For W3MoO12 (P4), we want to find the biaxial strain in the (001) plane at which the minimum direct gap comes to 0.687 eV, within 0.030 eV. We answer this with calculations using PBE in the unnamed plane-wave code. It helps to know from the start that runs are possible only at -1.5, -0.75, 0, +0.75 and +1.5 % and at no setting in between.

Our first calculation is at 0 %, and the result is 0.459 eV.

We are too low so far. A single run does not show which way to go, so a second run at -1.5 % is needed. It gives 0.864 eV.

If we draw a straight line through the last two results, it meets the target at roughly -0.84 %. We take the closest available setting, -0.75 %, and get 0.666 eV.

Because this is within the tolerance, the search is finished after three runs.